The task is to find the biaxial strain in the (001) plane at which Al3In2As5 (C2) has a band gap of 1.21 eV, allowing a deviation of 0.02 eV. To do so, we perform calculations with r2SCAN in the unnamed code. It should be mentioned that the crystal structures were taken from an earlier relaxation with PBE. The calculations can be carried out only at the following settings: -2, -1, 0, +1 and +2 %.

We begin at 0 % and obtain 1.33 eV. This is too high. Since a single run does not tell us in which direction to go, we make a second run at +1 %, which gives 1.20 eV.

Since this value is close enough to the target of 1.21 eV, the search is complete. It took two runs. If we interpolate between the results, we find that exactly 1.21 eV would be obtained at approximately +0.92 %.